Searching crystals that contain lanthanum for a target Debye temperature

Using PET-OMat-S in UPET 0.3.1, we calculate the Debye temperature of 14 crystals that contain lanthanum one after the other until one of them comes within 10.00 K of 182.57 K. Each candidate's mean atomic mass is already available and is shown in the table.

```
candidate	mean atomic mass (u)
LaCu2Pt3 (Cmmm)	141.9
Ba2LaNbO6 (Fm-3m)	60.2
La2Ni4Si3Ge (Amm2)	66.9
LaGa5Ir (P4/mmm)	97.1
La2TiGaO6 (P4/mmm)	49.1
La2AlGaO6 (P4/mmm)	47.1
LaAuSb2 (P4/nmm)	144.8
LiLaGeP2 (Pmmm)	56.1
LaAl2BiO6 (R3)	49.8
LaFe2BiO6 (R3)	55.6
LaZnAg (P-6m2)	104.1
La3ZnTl2 (P-3m1)	148.5
LaGaAu (P6_3/mmc)	135.2
La2Zn6Ge2Sn (Amm2)	84.9
```

In crystals that contain lanthanum, as earlier results show, the Debye temperature mostly decreases as the mean atomic mass becomes higher. This served as our guide in the search. Our first candidate, LaAl2BiO6, gives a Debye temperature of 530.01 K. The result is above the target. We therefore pick La3ZnTl2, whose mean atomic mass is higher at 148.5 u, and obtain 129.32 K. A straight-line estimate through the latest two results gives a mean atomic mass of about 135.4 u. Of the candidates not yet calculated, LaGaAu lies nearest, at 135.2 u, and yields 186.82 K. This crystal is the one the search was after. Finding it took three runs in total.